It is to be determined at which biaxial strain in the (001) plane the mean nearest-neighbour distance of TiIrSi2 (P2_1/m) reaches 2.4275 Å, within 0.0010 Å. This is answered by calculations with r2SCAN in VASP 6.6.1. Only the settings -1, 0, +1 and +2 % are available for runs.

The search is started at +2 %, where 2.4542 Å is found.
The value obtained so far is too high. Since stretching a crystal usually moves its atoms apart, the next run is made with +1 %, which gives 2.4449 Å.
From a linear estimate based on the last two results, the target is expected near -0.9 %. The closest setting that can be used is -1 %, where 2.4271 Å is obtained.
With this result inside the tolerance, the search is complete after three runs.